Target: a band gap of 1.5 eV, within 0.1 eV, among 10 crystals of space group Cm. Candidates are run one by one with TPSS in VASP. The geometries come from an earlier relaxation with PBE.

Each candidate's mean atomic mass is known beforehand, as listed below.

```
candidate	mean atomic mass (u)
AlIn4BiP4	81.91
AlGa5As6	68.76
NaZrTiBiO6	46.71
AlIn4AsP4	68.51
AlIn4SbP4	73.19
Al5GaAs4P2	47.19
Si4Ge3Pb3	95.18
Ta3WC2N2	97.34
GeSnTe2	111.63
AlIn4AuAs5P	90.73
```

Among crystals of space group Cm, a higher mean atomic mass has mostly gone with a smaller band gap in earlier results, and the choice follows this. Calculated first, AlGa5As6 has a band gap of 0.5 eV. To bring the value up, Al5GaAs4P2 follows, whose mean atomic mass of 47.19 u is lower. Result: 1.5 eV. The match to 1.5 eV identifies this crystal as the one sought. Two runs were made in all.